Goal: find one of 8 crystals with the rock-salt structure with a Fermi velocity of 8.599 ×10⁵ m/s, within 0.200 ×10⁵ m/s. Candidates are calculated one by one with revPBE in FLEUR. Structure relaxation was done with PBE prior to the calculations listed here.

Known mean atomic mass of each candidate:

| candidate | mean atomic mass (u) |
|---|---|
| HfN | 96.2 |
| YS | 60.5 |
| TiN | 30.9 |
| ScS | 38.5 |
| ZrN | 52.6 |
| MnS | 43.5 |
| CrN | 33.0 |
| TaN | 97.5 |

The choice follows a trend seen in earlier results for crystals with the rock-salt structure. When the mean atomic mass is higher, the Fermi velocity is mostly higher too.

First candidate: TiN. Result: 7.028 ×10⁵ m/s.

This falls short. The next candidate, MnS, has a higher mean atomic mass of 43.5 u. Its result is 5.433 ×10⁵ m/s.

The result for MnS does not follow the rule of thumb. So mean atomic mass does not explain everything. The search continues. Since the value is too low, the next choice is YS, whose mean atomic mass of 60.5 u is higher. It yields 8.613 ×10⁵ m/s.

The search is complete. This is the crystal it was looking for.